Finding the share of Te replaced by Se at which ZnCdTe2 (P-4m2) has the wanted density

Using Stillinger-Weber in LAMMPS, we search for the share of Te replaced by Se that brings the density of ZnCdTe2 (P-4m2) to 5.765 g/cm³, accepting any result within 0.010 g/cm³. Only the settings 0, 25, 50, 75 and 100 % are available for runs.

The first run, at 75 %, gives 5.620 g/cm³. This is too low. A single run says nothing about which way the value moves, so we tried 50 % as well and got 5.697 g/cm³. A straight line through the last two runs reaches the target at about 28 %. The nearest setting available is 25 %, and it gives 5.759 g/cm³. We stop here. At 25 % the result is 5.759 g/cm³, close enough to 5.765 g/cm³, and three runs were needed.